The aim here is to find the pressure at which the Fermi velocity of Pt (fcc) comes to 4.39 ×10⁵ m/s, within 0.01 ×10⁵ m/s. Each step is a PBEsol calculation run in GPAW. Calculations are available only at 0, 1.5, 3, 4.5 and 6 GPa, so the answer has to be one of these settings.

At 4.5 GPa, the starting point, the result is 4.42 ×10⁵ m/s. This is too high, and a single run does not tell us which way to move, so a second run is made at 3 GPa. It gives 4.39 ×10⁵ m/s. This lies within the tolerance, so 4.39 ×10⁵ m/s counts as reached after two runs in total.